## Picking out one of the crystals that contain selenium by its density

The task here is to pick out, from 11 crystals that contain selenium, one with a density of 4.06 g/cm³ to within 0.10 g/cm³. The density is calculated one crystal after another, using PET-OMAD-S in UPET 0.3.1.

For reference, the mean atomic mass of each candidate, known beforehand:

```
candidate    structure  mean atomic mass (u)
La4P3Se          Pm-3m                 90.94
ZnHg3Te2SeS         Cm                129.17
Zn6Cd2SeS7          Cm                 57.53
SnPb5Se6          C2/m                135.71
MgCdTeSe        P4/mmm                 85.82
Cd4SnTe4Se         R3m                115.77
Na4SeS          P4/mmm                 33.83
Mg2Cd2SeS3          Cm                 56.07
GeSnSe2         Cmc2_1                 87.32
InAgSeS            R3m                 83.43
Zn2HgTe2Se       I-4m2                110.92
```

Earlier results for crystals that contain selenium show that those with a higher mean atomic mass mostly have a higher density as well. That guides which candidate to try.

1. Starting with InAgSeS, the calculated density is 6.79 g/cm³.
2. That's too high, so next is a crystal with a lower mean atomic mass: Na4SeS, at 33.83 u. It gives 2.30 g/cm³.
3. A straight line through the last two results puts the target at a mean atomic mass of about 53.27 u. Among the remaining candidates, Mg2Cd2SeS3 comes nearest, at 56.07 u. It gives 3.80 g/cm³.
4. The last two results, joined by a straight line, point to a mean atomic mass of about 59.92 u. Among the candidates left, Zn6Cd2SeS7 is nearest, with 57.53 u, and gives 4.57 g/cm³.

Nothing found after four runs. The goal was 4.06 g/cm³, and the results point to a mean atomic mass somewhere between 56.07 u and 57.53 u. No candidate left to try sits in that range. The nearest value came from Mg2Cd2SeS3, with 3.80 g/cm³.